One at a time, 16 crystals that contain phosphorus are calculated with LAK in VASP 6.6.1 until one reaches a band gap of 6.578 eV, within 0.200 eV. Before these calculations, all structures had been relaxed with PBE.

The table lists the known mean atomic mass of each candidate.

```
candidate    structure  mean atomic mass (u)
Al6GaAs6P         Imm2                    51
Ga4PN3            P3m1                    44
AlP           wurtzite                    29
CdGePN            P3m1                    58
AlInSbP           P3m1                    74
Al2SbP             R3m                    52
Si5GeP4N4           Pm                    28
Li3PO4          Pmn2_1                    14
Al5P4N             R3m                    27
Al3GaSb2P2         R3m                    57
Nb4As3P             C2                    78
Al4SbP3             Cm                    40
GaPO4           P3_121                    27
Al4In4P3N5          Pm                    46
Al3Ga2As3P2         Cm                    51
TaNbP2            Imm2                    84
```

The choice draws on earlier results for crystals that contain phosphorus: there, a higher mean atomic mass usually comes with a smaller band gap.

The first candidate is Al3Ga2As3P2, with a band gap of 2.107 eV. Too low, so the search moves to a lower mean atomic mass and takes Li3PO4 (14 u), which yields 6.693 eV. This crystal fits the target, and no further candidates are needed.